## Finding a crystal with a given elastic constant C33 among crystals of space group P4mm

We have 11 crystals of space group P4mm. We look for one with an elastic constant C33 of 267.3 GPa, within 10.0 GPa. Each candidate is calculated separately with PET-OMat-S, using UPET 0.3.1. Start with what is known. Earlier calculations give the following volumes per atom for the candidates.

| candidate | volume per atom (Å³) |
|---|---|
| BaHfAl4Au4 | 20.6 |
| NbAlRhRu | 14.9 |
| Al2CuRh | 14.0 |
| Na2Al2SiSb | 24.1 |
| ReMoO6 | 13.9 |
| TiGaNiRu | 13.7 |
| Co2Cu2SbAs | 14.4 |
| Cs2KLiCl4 | 36.5 |
| NbRu2Mo | 15.8 |
| Zr2TaWN2 | 14.7 |
| Ta2CrWN2 | 11.9 |

To choose, we look at earlier results for crystals of space group P4mm. There, a lower elastic constant C33 mostly goes with a larger volume per atom. For BaHfAl4Au4, the first candidate, we get 97.2 GPa. The result lies below the target. So we turn to TiGaNiRu, which has a smaller volume per atom of 13.7 Å³. Its value is 301.5 GPa. A linear estimate from the last two results gives a volume per atom of about 14.9 Å³. Among the crystals left, NbAlRhRu is nearest, at 14.9 Å³. There we get 271.3 GPa. This crystal meets the target of 267.3 GPa. We stop after three runs.